The question addressed here is which of 10 crystals that contain silicon has a mean nearest-neighbour distance of 2.4013 Å, within 0.0300 Å. The mean nearest-neighbour distance is calculated with LDA in the unnamed plane-wave code, one candidate at a time.

The following table gives the mean atomic mass of every candidate, which is known in advance.

| candidate | structure | mean atomic mass (u) |
|---|---|---|
| Co4NiSi10 | R-3m | 38.35 |
| ZrSiGe2O8 | Cmmm | 32.71 |
| ZrHfSi2O8 | I-4m2 | 37.82 |
| VSi2 | P6_422 | 35.70 |
| SiO2 | P3_121 | 20.03 |
| V3Co2NiSi3 | P3m1 | 45.96 |
| Hf3Ni2Si3 | Cmcm | 92.14 |
| NiPt2IrSi2 | R-3m | 116.21 |
| ZrNbSiN | R3m | 56.56 |
| SiO2 | P6_3/mmc | 20.03 |

Among crystals that contain silicon, a higher mean atomic mass has mostly gone with a larger mean nearest-neighbour distance in earlier results, and the search makes use of this.

For ZrSiGe2O8, the first candidate, the calculated mean nearest-neighbour distance is 1.8492 Å. Since the value is too low, a candidate with a higher mean atomic mass follows, namely Hf3Ni2Si3 with 92.14 u. The calculation gives 2.4122 Å. This crystal is the one looked for, and no further candidates need to be examined.